Selection of a crystal by band gap from crystals that contain aluminium

Which of 11 crystals that contain aluminium had a band gap of 3.2 eV, to within 0.1 eV, was determined by calculating one candidate at a time with HSE06 in VASP. The geometries used here came from an earlier relaxation with r2SCAN. The table below gave the known mean atomic mass of each candidate.

| candidate | mean atomic mass (u) |
|---|---|
| Sc2AlGaN4 (P2/m) | 30.33 |
| InAlN2 (Pmc2_1) | 42.45 |
| AlGaIn2P4 (Cm) | 56.28 |
| Al2Ga2SbAs3 (Pm) | 67.49 |
| AlGa6Sb7 (Imm2) | 92.69 |
| Al2In4Sb5P (P3m1) | 96.08 |
| AlIn5Sb6 (P3m1) | 110.97 |
| AlGa5As2N4 (P3m1) | 48.46 |
| LaSc3Al4O12 (Im-3m) | 28.68 |
| Al2Se2S (Cm) | 48.79 |
| AlGaIn2N4 (Pm) | 47.80 |

In earlier results for crystals that contain aluminium, those with a higher mean atomic mass had mostly shown a smaller band gap. The candidates were selected on this basis.

The first candidate, Sc2AlGaN4, gave a band gap of 2.3 eV.

A result that low called for a lower mean atomic mass. The next candidate, LaSc3Al4O12, with a mean atomic mass of 28.68 u, gave 3.1 eV.

This crystal met the tolerance, and the search stopped after two runs.